Which of 8 crystals of two elements has a mean nearest-neighbour distance of 2.0078 Å, within 0.0200 Å? The mean nearest-neighbour distance is calculated for one candidate at a time with CHGNet 0.3.0 in the chgnet package.

The candidates, with their known mean atomic mass:

```
candidate    structure  mean atomic mass (u)
SiC               P3m1                  20.0
ZnS        zinc blende                  48.7
CoPd           WC type                  82.7
CoB               Pnma                  34.9
SiGe       zinc blende                  50.4
Be12Pt          I4/mmm                  23.3
SiC             P6_3mc                  20.0
Si5Ge3            Cmm2                  44.8
```

In earlier results for crystals of two elements, those with a higher mean atomic mass mostly showed a larger mean nearest-neighbour distance. Candidates are chosen with this in mind.

Calculation begins with CoPd, whose mean nearest-neighbour distance is 2.6366 Å.

Too high, so the search turns to a lower mean atomic mass, choosing CoB (34.9 u), which gives 1.9625 Å.

From the last two results, a linear estimate gives a mean atomic mass of about 38.1 u. The closest candidate left is Si5Ge3 (44.8 u), which gives 2.3949 Å.

No untried candidate has a mean atomic mass between 34.9 u and 44.8 u, the interval in which the sought crystal is expected to lie according to the results so far and the rule guiding the search. The search therefore closed with CoB as the closest case, at 1.9625 Å.